We look for the pressure that brings the exciton binding energy of SF6 (Im-3m) to 4.46 eV, allowing a tolerance of 0.04 eV. The calculations use G0W0+BSE in VASP. Structural relaxation was carried out earlier with HSE06+D3 and not repeated for these calculations. Calculations are available only at 0, 2, 4, 6 and 8 GPa, so the answer has to be one of these settings.

We begin at 0 GPa and obtain 4.79 eV. Starting from the end of the range gave a value that was too high. That leaves settings on one side only. With 4 GPa the result is 4.25 eV.

The linear estimate from the last two runs is about 2.4 GPa. The nearest setting we can use is 2 GPa, giving 4.45 eV. Since this is within the tolerance of the target value, the search is complete after three runs.